Searching films that contain titanium for a wanted density of states near the Fermi level

The question was which of these 14 films that contain titanium has a density of states near the Fermi level of 0.811 states/eV per atom, give or take 0.020 states/eV per atom. I ran the candidates one by one with PBEsol in the unnamed plane-wave code. Here is the mean nearest-neighbour distance of each candidate from earlier calculations.

| candidate | crystal structure | film | mean nearest-neighbour distance (Å) |
|---|---|---|---|
| Ti2GaC(11-20) | P6_3/mmc | 7.6 Å | 2.195 |
| Hf2Ti2NbN5(010) | Imm2 | 6.6 Å | 2.110 |
| TiRuO4(010) | – | 13 Å, O at the surface | 1.902 |
| ZrTi4N5(100) | C2/m | 4.4 Å | 1.932 |
| TiVGe2(100) | Imm2 | 8.0 Å | 2.525 |
| TiIrO4(010) | Cmmm | 9.7 Å | 1.925 |
| LiTi2O4(010) | Imm2 | 4.0 Å | 1.890 |
| TiSe(001) | Pnma | 6.2 Å | 2.522 |
| Ti2CoIrSi4(100) | – | 8 Å, Co at the surface | 2.368 |
| Ti2SiGe(010) | C2/m | 3.6 Å | 2.626 |
| Ti2CrN3(001) | Immm | 17.5 Å | 2.033 |
| ZrTiSn2(100) | Pmn2_1 | 4.2 Å | 2.807 |
| TiTaNb2C4(110) | P4mm | 4.4 Å | 2.126 |
| TiSi2(110) | Fddd | 6.2 Å | 2.403 |

I chose by mean nearest-neighbour distance. In earlier results for films that contain titanium, crystals with a larger mean nearest-neighbour distance mostly have a higher density of states near the Fermi level.

I started with ZrTi4N5(100), which gave 0.483 states/eV per atom. Too low. Next was Ti2GaC(11-20), with a larger mean nearest-neighbour distance of 2.195 Å. The result was 0.811 states/eV per atom. That matches 0.811 states/eV per atom within the tolerance. This is the one. It took two runs.